## Finding the thickness of a film with (11-20) faces at which SrPtAs (P6_3/mmc) reaches a target work function

We sought the thickness of a film with (11-20) faces at which the work function of SrPtAs (P6_3/mmc) reaches 3.64 eV, within 0.01 eV, using PBE calculations in Quantum ESPRESSO. Only the settings 4.3, 6.4, 8.6 and 10.7 Å are accessible in the present set of runs.

At 4.3 Å, the initial calculation yields 3.49 eV. 6.4 Å was tried next, because the first run, made at the end of the range of settings, gave a value that was too low and left candidates on one side only. It gave 3.62 eV. Continuing beyond the previous setting to 10.7 Å gives 3.71 eV. The runs at 6.4 Å and 10.7 Å bracket the target. An intermediate run at 8.6 Å gives 3.64 eV. No further settings were tried, as this value falls within the tolerance. The search thus required four runs.

The runs described above are listed below in the order in which they were performed.

| thickness (Å) | work function (eV) |
|---|---|
| 4.3 | 3.49 |
| 6.4 | 3.62 |
| 10.7 | 3.71 |
| 8.6 | 3.64 |